## Target mean nearest-neighbour distance in crystals that contain niobium: candidate search

Which of 10 crystals that contain niobium has a mean nearest-neighbour distance of 2.49 Å, within 0.02 Å? The mean nearest-neighbour distance is calculated with LDA in SIESTA for one candidate at a time. The table lists the mean atomic mass of each candidate, known beforehand.

```
candidate   structure  mean atomic mass (u)
NaNbAg2Te4      I-42m                105.25
K2TaNbO6          R3m                 44.80
Ti7NbC4           R3m                 39.67
TaNbCN           Imm2                 74.97
Nb5SiC6          P31m                 47.06
LiNbO3            R3m                 29.57
ZrNb5CN5         P3m1                 53.15
NbReSe2S2        P3m1                 83.53
Nb2PdS6          C2/m                 53.84
NaNbN2           R-3m                 35.98
```

Guide for the choice: in earlier results on crystals that contain niobium, those with a higher mean atomic mass mostly had a larger mean nearest-neighbour distance. First candidate: NaNbN2. Its mean nearest-neighbour distance is 2.18 Å. That is too low. Next comes a crystal with a higher mean atomic mass: TaNbCN, at 74.97 u. It gives 2.21 Å. The value is too low. NaNbAg2Te4, with a higher mean atomic mass of 105.25 u, comes next and gives 2.69 Å. A candidate with a lower mean atomic mass should bring the value down. The next one is NbReSe2S2, whose mean atomic mass is 83.53 u, and it gives 2.45 Å. No remaining candidate has a mean atomic mass between 83.53 u and 105.25 u, the range implied by the results so far and by the search rule. The search therefore ends without a match. Closest value: 2.45 Å, for NbReSe2S2.